The question is which of 10 crystals of space group Pm-3m reaches a maximum zone-centre phonon frequency without LO shift of 274.2 cm⁻¹, within 20.0 cm⁻¹. Each candidate is calculated in turn, with PET-OMAD-S in UPET.

Earlier calculations give the volume per atom of each candidate. The table lists them.

<table>
<tr><th>candidate</th><th>volume per atom (Å³)</th></tr>
<tr><td>Ba3PbO</td><td>32.021</td></tr>
<tr><td>Mg3ZnO4</td><td>9.469</td></tr>
<tr><td>TaV3C4</td><td>9.412</td></tr>
<tr><td>Sr3PbO</td><td>26.785</td></tr>
<tr><td>Y3SnC</td><td>22.559</td></tr>
<tr><td>HfNb3CN3</td><td>10.823</td></tr>
<tr><td>Lu3ZrSe4</td><td>21.213</td></tr>
<tr><td>Cd3PbS4</td><td>21.152</td></tr>
<tr><td>MgNi3C</td><td>10.733</td></tr>
<tr><td>Sc3ZrN4</td><td>11.263</td></tr>
</table>

Earlier results for crystals of space group Pm-3m show a trend. Those with a larger volume per atom mostly have a lower maximum zone-centre phonon frequency without LO shift. This guides the choice of candidates.

1. Sc3ZrN4 is calculated first. The maximum zone-centre phonon frequency without LO shift is 536.8 cm⁻¹.
2. Above the target. Next candidate: Lu3ZrSe4, with a larger volume per atom of 21.213 Å³. Result: 199.8 cm⁻¹.
3. A straight line through the last two results puts the target at a volume per atom of about 19.016 Å³. Of the candidates left, Cd3PbS4 comes nearest with 21.152 Å³, and it gives 229.2 cm⁻¹.

Status after three runs: no crystal found. The wanted volume per atom lies between 11.263 Å³ and 21.152 Å³, according to the data and the search rule. No candidate left to try has a volume per atom in this window. The closest result came from Cd3PbS4 (229.2 cm⁻¹).